The question here is which of 10 crystals that contain indium has a volume per atom of 11.551 Å³, to within 0.600 Å³. We calculate the volume per atom for one candidate at a time with PW91 in SIESTA. For every candidate, the mean atomic mass is known in advance and is listed below.

| candidate | structure | mean atomic mass (u) |
|---|---|---|
| Al2GaInO6 | Cm | 33.5 |
| Ga2InN3 | Cm | 49.4 |
| GaInBiAs | R3m | 117.1 |
| Al2GaInSbAs3 | P2_1 | 73.1 |
| Sc3In2N5 | I4/mmm | 43.5 |
| ScInO3 | P6_3/mmc | 41.6 |
| AlInO3 | R-3c | 38.0 |
| YIn3N4 | R-3m | 61.2 |
| Sc3InN4 | P4/mmm | 38.2 |
| InNiCuPd | F-43m | 85.9 |

In earlier work on crystals that contain indium, the volume per atom has generally been larger where the mean atomic mass is higher, so we pick candidates with that in mind.

For InNiCuPd, the first candidate, the calculated volume per atom is 14.821 Å³.

The result is too high. Choosing a lower mean atomic mass, we take Al2GaInSbAs3, whose mean atomic mass is 73.1 u, and get 26.733 Å³.

For Al2GaInSbAs3, the result moves away from the target, which the rule of thumb did not lead us to expect. Other factors besides the mean atomic mass must play a part, so the search goes on. Since the value is too high, a crystal with a lower mean atomic mass comes next. That is Al2GaInO6, at 33.5 u, and it yields 11.216 Å³.

That makes this the crystal we were after, and the search is complete.